Density of Zn2TeS (R3m) as a function of biaxial strain in the (0001) plane

Target: density of Zn2TeS (R3m) equal to 5.100 g/cm³ (tolerance 0.010 g/cm³). Varied: biaxial strain in the (0001) plane. Method: PBE+D3, CP2K 2026.2. Runs exist for -1.6, -0.8, 0, +0.8 and +1.6 % only. Other settings are not covered.

A first calculation at 0 % gives 5.011 g/cm³.

The current value is too low. Since stretching a crystal usually lowers its density, the next setting is -1.6 %, which gives 5.121 g/cm³.

The target falls between the values obtained at -1.6 % and 0 %, so the next run is at -0.8 %. Result: 5.066 g/cm³.

Result: no setting within the tolerance. Neighbouring settings -1.6 % and -0.8 % give values on either side of 5.100 g/cm³. The nearer one is -1.6 %, at 5.121 g/cm³. Interpolating linearly, 5.100 g/cm³ would be reached at about -1.29 %.